The candidates are 10 crystals of space group P3m1, and the target is a Fermi velocity of 3.3 ×10⁵ m/s, within 0.2 ×10⁵ m/s. Calculations with HSE06 in the unnamed plane-wave code treat them one at a time. Earlier calculations give the mean nearest-neighbour distance of each candidate, listed in the table below.

```
candidate  mean nearest-neighbour distance (Å)
NiTeSe                                    2.46
HfCuN2                                    2.02
NiAuPdSn                                  2.52
NiAuSnSb                                  2.63
ZrCuN2                                    2.03
InNiAuSn                                  2.62
NbGaN2                                    1.98
NbVN2                                     1.88
NbAlN2                                    1.94
WMoN2                                     1.97
```

Among crystals of space group P3m1, a larger mean nearest-neighbour distance mostly goes with a higher Fermi velocity, according to earlier results. The search uses this trend to pick the next candidate.

The search opens with NiTeSe, at 6.1 ×10⁵ m/s.

The value is too high, which points to a smaller mean nearest-neighbour distance. The next candidate, HfCuN2 at 2.02 Å, gives 3.3 ×10⁵ m/s.

With this result the crystal sought is found, and no further candidates are examined.